Calculations with r2SCAN in VASP are made for one candidate at a time, to find which of 10 gallium-doped crystals has a maximum gap near the Fermi level of 4.203 eV within 0.200 eV. Values of the distance to the site's neighbours, obtained in earlier calculations, are given for each candidate in the following table.

\begin{tabular}{lrrr}
\hline
candidate & crystal structure & defect & mean distance to neighbours (Å) \\
\hline
Pb3O4 & Pbam & Ga-doped, cell of 28 atoms & 2.32 \\
ScAlO3 & R32 & Ga-doped, cell of 40 atoms & 2.02 \\
Si7Sn & P-4m2 & Ga-doped, cell of 32 atoms & 2.40 \\
Si3Sn & P-4m2 & Ga-doped, cell of 32 atoms & 2.41 \\
ZnCd3Se4 & P-43m & Ga-doped, cell of 32 atoms & 2.49 \\
ZnBeSi2As4 & I-4 & Ga-doped, cell of 32 atoms & 2.45 \\
SiC & P6\_3mc & Ga-doped, cell of 32 atoms & 2.00 \\
SiGeO4 & Cmmm & Ga-doped, cell of 24 atoms & 1.93 \\
GeTe & R3m & Ga-doped, cell of 32 atoms & 3.04 \\
MnS & R-3m & Ga-doped, cell of 28 atoms & 2.60 \\
\hline
\end{tabular}

Earlier results for gallium-doped crystals show that a larger distance to the site's neighbours mostly goes with a smaller maximum gap near the Fermi level. This is used to guide the choice.

Ga-doped GeTe is calculated first and yields 0.347 eV.

This is too low, so a crystal with a smaller distance to the site's neighbours is taken next: Ga-doped Pb3O4, with 2.32 Å. It gives 1.141 eV.

Too low a value is obtained, so the search moves to a smaller distance to the site's neighbours. For Ga-doped SiGeO4, with 1.93 Å, the result is 4.115 eV.

The crystal sought is thus found after three runs.